### Selecting among crystals that contain lanthanum a crystal with a chosen volume per atom

Here we search 10 crystals that contain lanthanum for one with a volume per atom of 16.6 Å³, accepting a deviation of 0.4 Å³. The calculations, made one candidate at a time, use PBE in VASP. Before we begin, we collect the known values of mean atomic mass for all candidates in a table.

| candidate | structure | mean atomic mass (u) |
|---|---|---|
| LaTiGe3 | P6_3/mmc | 80.93 |
| La2VMnO6 | R-3 | 47.97 |
| La2YTi3O9 | P-3m1 | 43.62 |
| LaAuO2 | P-6m2 | 91.97 |
| La2AlCo2 | P4/mbm | 84.53 |
| LaCo5 | P6/mmm | 72.26 |
| La2AlGaO6 | R-3 | 47.05 |
| La2Ni3Si2 | P2_1/c | 72.87 |
| LaTi2NbO7 | Cmcm | 39.96 |
| LaAl2FeO6 | P4/mmm | 34.47 |

It helps to know a trend seen in earlier results for crystals that contain lanthanum: a higher mean atomic mass usually comes with a larger volume per atom. We rely on this trend when picking candidates.

A first calculation is made for LaTi2NbO7. The result is 12.6 Å³. Since the value is too low, the next candidate should have a higher mean atomic mass. We take LaCo5 (72.26 u) and find 14.5 Å³. The result lies below the target. We therefore turn to La2AlCo2, which has a higher mean atomic mass of 84.53 u, and obtain 20.9 Å³. A linear estimate from the last two results suggests a mean atomic mass of roughly 76.29 u. Among those left, La2Ni3Si2 is the nearest, at 72.87 u. Its result is 18.6 Å³. After four runs, the search can be brought to a close. The results so far, read together with the guiding rule, place the mean atomic mass of the wanted crystal between 72.26 u and 72.87 u. None of the candidates not yet tried lies in this interval. The nearest value obtained was that of La2Ni3Si2, at 18.6 Å³.